## Finding the biaxial strain in its plane that gives GeBiSbTe4 (single layer) the wanted minimum direct gap

The goal is a minimum direct gap of 0.85 eV for GeBiSbTe4 (single layer), with a tolerance of 0.01 eV, and the setting we vary is the biaxial strain in its plane. Each run is a GLLB-SC calculation in GPAW 26.7.0. Just so it's clear, the relaxation of the structures was done earlier, with PBE. The set of possible runs is limited to 0, +0.5, +1 and +2 %.

So first we try 0 %. That gives 0.91 eV. So the opening run was at the edge of the range, and it gave too high a value. There is no room to go further out, which means every remaining candidate is on one side. We take +1 % next and get 0.81 eV. A straight line through the last two results hits the target at roughly +0.60 %. The nearest setting to that is +0.5 %, which gives 0.85 eV. This is close enough to the target of 0.85 eV, and we can stop.

To keep track, the table below lists every run so far in the order it was carried out.

\begin{tabular}{lr}
\hline
strain (\%) & minimum direct gap (eV) \\
\hline
0 & 0.91 \\
1 & 0.81 \\
0.5 & 0.85 \\
\hline
\end{tabular}